Identifying which of the crystals of space group R-3c meets a set density

Among 10 crystals of space group R-3c, a crystal with a density of 6.1 g/cm³, within 0.1 g/cm³, was sought. Candidates were calculated one after another using PBEsol in Quantum ESPRESSO. The candidates and their known mean atomic mass were as follows.

| candidate | mean atomic mass (u) |
|---|---|
| Zn3AuSbO6 | 55.53 |
| Ag2I3 | 119.29 |
| TeO3 | 43.90 |
| RhF3 | 39.98 |
| AlH3 | 7.50 |
| YGaO3 | 41.33 |
| In2S3 | 65.16 |
| CaSiO3 | 23.23 |
| MgTiO3 | 24.03 |
| La2O3 | 65.16 |

In earlier results for crystals of space group R-3c, a higher density was mostly found where the mean atomic mass was higher. This trend guided the search.

The first calculation, for La2O3, gave 6.3 g/cm³.

Being too high, the value called for a crystal with a lower mean atomic mass. Zn3AuSbO6, at 55.53 u, was chosen and gave 7.4 g/cm³.

Contrary to the rule of thumb, Zn3AuSbO6 moved the result away from the target. This showed that mean atomic mass alone did not decide the outcome, and the search went on. Since the last result exceeded the target, RhF3 was tried next, as its mean atomic mass of 39.98 u was lower. It gave 5.7 g/cm³.

The last two results, joined by a straight line, suggested a mean atomic mass of about 43.64 u. The next run was therefore for TeO3, at 43.90 u, and gave 6.2 g/cm³.

This crystal was within the tolerance of the target, and the search ended after four runs.